This section determines the biaxial strain in the (001) plane for which the maximum zone-centre phonon frequency without LO shift of PtRu (P4/mmm) is 196.8 cm⁻¹ within 0.6 cm⁻¹. All runs use PET-OMAD-S in UPET. Runs are available at -1.6, -0.8, 0, +0.8 and +1.6 % and at no intermediate or further settings.

The first run, at 0 %, gives 205.9 cm⁻¹. The result is too high. A second run at +0.8 % is needed to see the direction of the change and gives 202.0 cm⁻¹.

A linear estimate based on the last two runs gives +1.87 %. This is rounded to the nearest available setting, +1.6 %, which gives 197.0 cm⁻¹. This is sufficiently close to the target of 196.8 cm⁻¹, so the search ends after three runs.